Finding the biaxial strain in the (10-10) plane at which CdTe (wurtzite) has the desired strain normal to the plane

The aim is to find the biaxial strain in the (10-10) plane at which the strain normal to the plane of CdTe (wurtzite) comes to 1.406 %, within 0.100 %. Calculations with bond-order in LAMMPS are used for this. Only the settings -1.6, -0.8, +0.8 and +1.6 % are available for runs.

At +0.8 %, the first calculation yields -0.696 %. The value obtained is too low. Physically, a crystal that is stretched in a plane usually gets thinner across it. The search accordingly proceeds to -0.8 %, with a result of 0.712 %. From a straight line through the last two points, about -1.59 % is expected to meet the target. The nearest setting is -1.6 %, and it gives 1.442 %. This value meets the tolerance, and no further runs are needed.